I wanted to find out which of 10 crystals of space group Cm that contain sulfur had a band gap of 0.87 eV, within 0.07 eV. The candidates were calculated one at a time with LDA in SIESTA.

Before the search began, the mean atomic mass of each candidate was known. It is given below.

\begin{tabular}{lr}
\hline
candidate & mean atomic mass (u) \\
\hline
Mg4TeSe2S & 51.9 \\
ZrSi2SnSO7 & 34.2 \\
Cd4TeSe2S & 95.9 \\
MoPbSe2S2 & 87.5 \\
Sn2TeSeS2 & 84.7 \\
W2MoSe3S3 & 88.5 \\
MgZn3Se2S2 & 55.3 \\
Ta2PdSeS5 & 78.6 \\
Nb4TeSe4S3 & 75.9 \\
Ga2In2SeS3 & 68.0 \\
\hline
\end{tabular}

The choice was guided by earlier results for crystals of space group Cm that contain sulfur, in which a higher mean atomic mass was mostly found together with a smaller band gap. First, W2MoSe3S3 was calculated, giving a band gap of 0.78 eV. Since the result was below the target, I moved to a lower mean atomic mass and took Sn2TeSeS2 (84.7 u). This gave 0.00 eV. The result for Sn2TeSeS2 moved away from the target, against the rule of thumb, which showed that the mean atomic mass was not all that mattered. The search continued. Because the result was too low, the search turned to a lower mean atomic mass. Ga2In2SeS3, with a mean atomic mass of 68.0 u, gave 0.84 eV. The result was within the tolerance, so this crystal was the one looked for.